We looked for a maximum zone-centre phonon frequency without LO shift of 422.07 cm⁻¹, within 20.00 cm⁻¹, among 11 crystals of space group Fm-3m. One candidate at a time was calculated with r2SCAN in VASP 6.6.1.

The table below lists the volume per atom of each candidate, taken from earlier calculations.

| candidate | volume per atom (Å³) |
|---|---|
| Ca6SiBiN2 | 22.71 |
| Ba6GeO8 | 20.17 |
| InAu3 | 18.54 |
| Ba2TiSnO6 | 13.43 |
| Sr6GeO8 | 16.85 |
| Ba2SnPbO6 | 14.99 |
| Ba2BiPO6 | 13.56 |
| Ca6GeO8 | 13.96 |
| K2TeCl6 | 29.02 |
| Fe3Sn | 13.72 |
| Sr2ZrPbO6 | 14.69 |

Among crystals of space group Fm-3m, a larger volume per atom mostly goes with a lower maximum zone-centre phonon frequency without LO shift, according to earlier results. We use this to guide the search. The first candidate was Ba2SnPbO6, with a maximum zone-centre phonon frequency without LO shift of 719.24 cm⁻¹. The last result exceeded the target. We therefore moved to a larger volume per atom and calculated Ca6SiBiN2 (22.71 Å³), obtaining 420.80 cm⁻¹. It is therefore the crystal that was looked for. The search required two runs.